### Finding the biaxial strain in the (001) plane at which YPtSb (half-Heusler) has the wanted minimum optical phonon frequency

Using PET-OMat-S in UPET 0.3.1, we search for the biaxial strain in the (001) plane that brings the minimum optical phonon frequency of YPtSb (half-Heusler) to 113 cm⁻¹, accepting any result within 1 cm⁻¹. The setup allows runs at -2, -1, 0, +1 and +2 % only, and nothing in between.

The search begins at 0 %, with a result of 122 cm⁻¹. This is too high. A single run says nothing about which way the value moves, so we tried -1 % as well and got 125 cm⁻¹. A linear estimate from the two most recent runs gives about +3.0 %. The nearest available setting is +2 %, which yields 113 cm⁻¹. This lies close enough to the target value of 113 cm⁻¹, so no further runs are needed.